For NbN (NiAs type) we are looking for the biaxial strain in the (0001) plane that gives a volume per atom of 10.802 Å³, with a tolerance of 0.020 Å³. The calculations use r2SCAN in the unnamed plane-wave code. Keep in mind that runs are possible only at -1, 0, +1 and +2 %, and at no other setting.

A first run at 0 % gives 10.654 Å³. The result is too low. It helps to recall that stretching a crystal usually gives it more volume. Following that, we try +1 %, which gives 10.816 Å³. Close enough, so no further runs are needed. An interpolation between the runs suggests that exactly 10.802 Å³ is reached at about +0.91 %.